For TiSi2 (Fddd), the strain along [010] under uniaxial stress is sought at which the transverse strain equals −0.069 % within a tolerance of 0.010 %. The calculations are done with PET-OMat-S in UPET. Calculations can be carried out only at the following settings: -1.5, -0.75, +0.75 and +1.5 %.

The first run, at +1.5 %, gives −0.134 %.
It is known that a crystal that is stretched in one direction usually shrinks across it. As the value so far is too low, the next setting lies on the side this indicates, and the run at −0.75 % gives 0.081 %.
Drawing a straight line through the last two points puts the target near +0.82 %. The next run is therefore made at +0.75 %, the nearest available setting, and gives −0.064 %.
This result is acceptable within the tolerance, which ends the search.